# The biaxial strain in the (110) plane at which Ni3Si (Cu3Au type) attains a chosen density

We ask at which biaxial strain in the (110) plane the density of Ni3Si (Cu3Au type) reaches 8.21 g/cm³, within 0.02 g/cm³, and answer this with AM05 calculations in SIESTA. Runs are available at -2, -1, 0, +1 and +2 % and at no other settings.

At 0 %, the starting point, the result is 8.17 g/cm³. The value so far is too low. Since stretching a crystal usually lowers its density, the next run moved to -1 %, which gave 8.28 g/cm³. None of the settings gives a result within the tolerance. The target, 8.21 g/cm³, falls between the results for -1 % and 0 %, which sit next to each other in the list. Of these, 0 % comes closer, with 8.17 g/cm³, while a straight-line estimate between the two gives about -0.4 %.